For Li2O (antifluorite), we search for the pressure that yields a band gap of 5.725 eV within 0.008 eV, running SCAN calculations in GPAW. We restrict the runs to 0, 2, 4 and 8 GPa, and no intermediate settings are computed.

We begin at 0 GPa and obtain 5.677 eV. The initial run, at the extreme setting, undershoots. Since nothing lies further out, the search continues inward with 2 GPa, which returns 5.724 eV. This meets the target of 5.725 eV within the tolerance, so no further runs are needed.